### Search over volume per atom for the pressure of Sc (Pm-3m)

At which volume per atom does Sc (Pm-3m) have a pressure of 1.4 GPa, within 0.4 GPa? To be answered by BLYP calculations in the unnamed code. Runs are available only at 23.73, 24.808, 25.887, 26.965, 28.044, 29.123 and 30.201 Å³.

Start at 29.123 Å³. Result: -2.2 GPa. The result is too low, and a smaller volume means a higher pressure. That points to 25.887 Å³, which was run next and gives 1.4 GPa. The result is close enough to 1.4 GPa. Search ends.